Finding the share of In replaced by Al that gives GaIn3O6 (R3) a chosen formation energy

For GaIn3O6 (R3), the formation energy depends on the share of In replaced by Al. The search seeks a formation energy of −1.593 eV/atom, within 0.060 eV/atom. The calculations use SevenNet 0.13.0 with SevenNet-l3i5. The possible settings are 0, 33.3, 66.7 and 100 %. Values between them were not calculated.

The first run is made at 100 %. The result is −2.713 eV/atom.

A result that is too low at an extreme setting leaves settings on one side only. The search therefore continued with 33.3 %. This run gave −1.927 eV/atom.

The last two runs define a straight line. It meets the target at about 5 %. The next run is at 0 %, the nearest setting. The result is −1.608 eV/atom.

This is within the tolerance, and the search ended.